For 12 crystals that contain lanthanum, the question is which one reaches a volume per atom of 13.26 Å³ within 0.90 Å³. One candidate after another is calculated with revPBE, using SIESTA 5.4.2.

The table below gives the mean atomic mass of each candidate, which is available in advance.

| candidate | mean atomic mass (u) |
|---|---|
| LaCuAsCl (R3m) | 78.21 |
| LaTaGe2O8 (I-4m2) | 49.43 |
| KLaHf2O6 (Amm2) | 63.10 |
| LaCo2Ge2 (I4/mmm) | 80.41 |
| LaN (rock salt) | 76.46 |
| LaCuNCl (R3m) | 62.98 |
| LaCuPCl (R3m) | 67.22 |
| KLaTe2 (R-3m) | 108.30 |
| LaLuTaAsO8 (Cm) | 58.15 |
| La5Sn3 (P6_3/mcm) | 131.33 |
| La2BeSnO6 (R-3) | 50.15 |
| LaH3 (Fm-3m) | 35.48 |

Among crystals that contain lanthanum, a higher mean atomic mass has mostly gone with a larger volume per atom in earlier results. The choice of candidate follows this.

1. The first candidate is LaCo2Ge2, with a calculated volume per atom of 17.76 Å³.
2. Because the last result is too high, LaCuPCl is chosen next for its lower mean atomic mass, 67.22 u. It yields 33.55 Å³.
3. Contrary to the rule of thumb, LaCuPCl gives a value further from the target, which shows that the mean atomic mass is not the only factor. Further candidates are calculated. Since the result exceeds the target, the next candidate is LaH3, with a lower mean atomic mass of 35.48 u. Its result is 11.00 Å³.
4. A straight line through the last two results places the target at a mean atomic mass of about 38.66 u. Of the remaining candidates, LaTaGe2O8 comes closest (49.43 u), and it gives 13.31 Å³.

At 13.31 Å³, the result for LaTaGe2O8 lies within the tolerance, completing the search after four runs.